Locating a crystal of required mean nearest-neighbour distance among crystals that contain yttrium

The task is to find, among 8 crystals that contain yttrium, one with a mean nearest-neighbour distance of 2.794 Å ± 0.030 Å. The candidates are calculated one after another with PBEsol in VASP 6.6.1.

The mean atomic mass of each candidate is already known and listed below.

```
candidate          mean atomic mass (u)
Y3Sb2S (P-3m1)                     90.4
NaYPb2O6 (P4/mmm)                  62.2
YRu3B2 (P6/mmm)                    69.0
LaYB4C4 (P4/m)                     31.9
YGaInSb3 (C2/m)                   106.5
YZrAg6 (R-3m)                     103.4
GdY (WC type)                     123.1
Y4BiSbS3 (P-6m2)                   86.9
```

The choice is guided by a trend seen in earlier results for crystals that contain yttrium: where the mean atomic mass is higher, the mean nearest-neighbour distance is mostly larger.

For YRu3B2, chosen first, the result is 2.310 Å.

The last value is too low. Choosing a higher mean atomic mass leads to YZrAg6, with a mean atomic mass of 103.4 u, which gives 2.837 Å.

This is too high, so a crystal with a lower mean atomic mass is taken next: Y3Sb2S, with 90.4 u. It gives 2.923 Å.

The result for Y3Sb2S moved away from the target, contrary to the rule of thumb. The mean atomic mass is therefore not all that determines the result. The search continues. Since the value exceeds the target, we turn to a crystal with a lower mean atomic mass, Y4BiSbS3 (86.9 u). Its result is 2.791 Å.

Since this value is within the tolerance of the target, the crystal is the one sought, found after four runs.